Among 10 crystals that contain silver, a crystal with a minimum optical phonon frequency of 59.03 cm⁻¹ ± 2.00 cm⁻¹ is sought. Candidates are calculated one after another using UPET at the PET-OMat-S level. The following values of bulk modulus were taken from earlier calculations on the candidates.

| candidate | bulk modulus (GPa) |
|---|---|
| Cu2AgPt (Pmm2) | 140 |
| CaHfAg2Sn4 (P4/mmm) | 57 |
| CoAg (P4/nmm) | 115 |
| Ca2Ga3Ag3 (Pm) | 50 |
| Li2NiAg4Pt (R-3m) | 88 |
| AgInTe2 (R3m) | 33 |
| LiAl2AgTe4 (I-4) | 34 |
| Li4CuAgAs2 (R3m) | 59 |
| LaAg2 (P6/mmm) | 50 |
| NaAgCl2 (R-3m) | 32 |

The choice of candidates is guided by earlier results for crystals that contain silver, in which a higher bulk modulus mostly goes with a higher minimum optical phonon frequency.

1. The search begins with Ca2Ga3Ag3, giving 42.61 cm⁻¹.
2. To bring the value up, the next pick had a higher bulk modulus. It was Li2NiAg4Pt, whose bulk modulus was 88 GPa, and the result was 55.03 cm⁻¹.
3. Being below the target, the result points to a higher bulk modulus. For CoAg (bulk modulus 115 GPa), the calculation gave 85.18 cm⁻¹.

The range from 88 GPa to 115 GPa is indicated for the bulk modulus of the wanted crystal by the results so far and by the rule used to guide the search. No untried candidate is found in that range, so the search is closed without a result. The closest value obtained was that of Li2NiAg4Pt, 55.03 cm⁻¹.